**Finding the share of Se replaced by S that gives VCu3Se4 (P-43m) a target density**

Calculations with PBEsol in VASP are used to find out at which share of Se replaced by S the density of VCu3Se4 (P-43m) equals 4.875 g/cm³, to within 0.070 g/cm³. No run can be made at settings other than 0, 25, 50, 75 and 100 %.

At 100 %, the first calculation gives 4.077 g/cm³. With the first run at the edge of the available settings already too low, the search can only continue in one direction. It proceeds to 75 %, where the result is 4.475 g/cm³. A linear estimate from the last two results places the target near 50 %. The next run is therefore at 50 %, the closest setting available, and it gives 4.844 g/cm³. This result is within the tolerance, so the search ends here.